For W2SeS3 (P3m1), the biaxial strain in the (0001) plane required to bring the minimum direct gap to 1.76 eV, within 0.03 eV, was established by a series of LDA calculations with ABINIT. The atomic positions and cell parameters had been optimized with PBE+D3(BJ) before these calculations were performed. Only the settings -2.4, -1.2, 0, +1.2 and +2.4 % could be sampled in the calculations.

A first run at 0 % gave 1.44 eV.

The value was too low. To establish the direction of the change, a further run was carried out at -1.2 %, which gave 1.62 eV.

The target is reached at about -2.1 % according to a straight line through the last two results. At -2.4 %, the closest available setting, 1.76 eV was found.

The target of 1.76 eV is thus met within the tolerance, and the search was concluded after three runs.

The runs described above are summarized below in chronological order.

```
strain (%)  minimum direct gap (eV)
0                              1.44
-1.2                           1.62
-2.4                           1.76
```